The question here is which biaxial strain in its plane sets the maximum zone-centre phonon frequency without LO shift of InSe (single layer) to 217 cm⁻¹, within 1 cm⁻¹, and we answer it with PET-OMat-S calculations in UPET. Calculations are possible at -2, -1, 0, +1 and +2 % and at no intermediate or further settings.

We start at 0 % and obtain 214 cm⁻¹.

The value is too low. With only one run we cannot tell the direction, so we try +1 % as well and obtain 211 cm⁻¹.

A linear estimate from the last two runs places the target near -1.0 %. We run at -1 %, the closest setting available, and obtain 218 cm⁻¹.

This lies within the tolerance of the target, so the search ends.